For Ba2NbSnO6 (P4/mmm), the question is at which pressure the lattice parameter c reaches 8.3059 Å, within 0.0100 Å. Calculations with SevenNet-l3i5 in SevenNet answer it one run at a time. It helps to keep in mind that the calculations cover just 0, 5, 10 and 15 GPa, and nothing beyond these settings.

At 0 GPa, the starting point, the result is 8.3976 Å. The value so far is too high. Since pressure usually shortens the lattice parameters, the next setting to try is 5 GPa, on the side this points to. It gives 8.3009 Å. That result lies within the tolerance, and the search ends here, after two runs. If we interpolate between the runs, the setting for exactly 8.3059 Å comes out at about 4.74 GPa.